The target is a minimum direct gap of 3.938 eV for Si2GeSnO8 (P2/m), with a tolerance of 0.010 eV, and the setting to be varied is the strain along [010] under uniaxial stress. The calculations are done with HSE06@PBE in GPAW. Structural relaxation had been carried out with PBE before the properties were calculated. The calculations are possible at the settings 0, +1, +2 and +3 % and at no others.

As a starting point, a run at 0 % yields 4.014 eV. With the first run at an extreme setting and its value too high, all remaining choices lay on one side. Of these, +2 % was taken next. Its result was 3.867 eV. A linear estimate from the last two points puts the target at roughly +1.0 %. The next run is therefore made at +1 %, the nearest available setting, and gives 3.940 eV. This is within the tolerance, and the search ends here after three runs.